This section describes a search for the share of Bi replaced by As that brings the mean nearest-neighbour distance of BaMg2Bi2 (P-3m1) to 2.819 Å, with a tolerance of 0.006 Å. All runs use PBEsol in VASP. Runs are possible at the following settings only: 0, 25, 50, 75 and 100 %.

The search is started at 50 %, where 2.891 Å is found. This value is above the target. Since the direction of the required change cannot be inferred from a single run, a second run is made at 100 %, which gives 2.822 Å. With this result inside the tolerance, the search is complete after two runs.